For MgO (rock salt), the isotropic strain was sought at which the shortest interatomic distance equalled 2.061 Å to within 0.004 Å. The runs used LDA in the unnamed plane-wave code. The workflow allowed runs at -3, -2, -1, -0.5, 0, +0.5, +1.5, +2, +2.5 and +3 % and at no other settings.

A first calculation was made at +3 %. The result was 2.142 Å.
At this point the result was too high. It is known that stretching the lattice lengthens the bonds. The search therefore moved to +2 %, which gave 2.121 Å.
Following a straight line through the last two points, the target was expected at about −0.86 %. The next run, at −1 %, gave 2.059 Å.
The result lay close enough to the target of 2.061 Å, so the search stopped here.